The pressure at which SiGe7 (Cm) attains a chosen lattice parameter c

We next determine the pressure that gives SiGe7 (Cm) a lattice parameter c of 6.8508 Å, within 0.0060 Å, through a series of r2SCAN calculations in VASP 6.6.1. Runs are available at 0, 1, 2 and 4 GPa and at no other settings.

Our first calculation was done at 4 GPa. It yields 6.7675 Å.

The value so far is too low. Since pressure usually shortens the lattice parameters, the next run moved to 1 GPa, which gave 6.8485 Å.

This is within the tolerance of the target value, so the search ends here after two runs.